### Finding the share of Mo replaced by W at which MoSe2 (single layer) reaches the wanted ionisation energy

This report tracks a search for the share of Mo replaced by W that brings the ionisation energy of MoSe2 (single layer) to 5.297 eV within 0.010 eV, using PBEsol in Quantum ESPRESSO 7.5. The available settings are limited to 0, 25, 50, 75 and 100 %.

The first run, at 100 %, gives 5.133 eV. Since the first run, at an extreme setting, came out too low, settings on only one side are left. Next: 75 %, giving 5.189 eV.

A straight line through the last two results meets the target at about 27 %, so we run at the nearest available setting, 25 %, and get 5.299 eV. That lies within tolerance of the target of 5.297 eV. The search ends after three runs.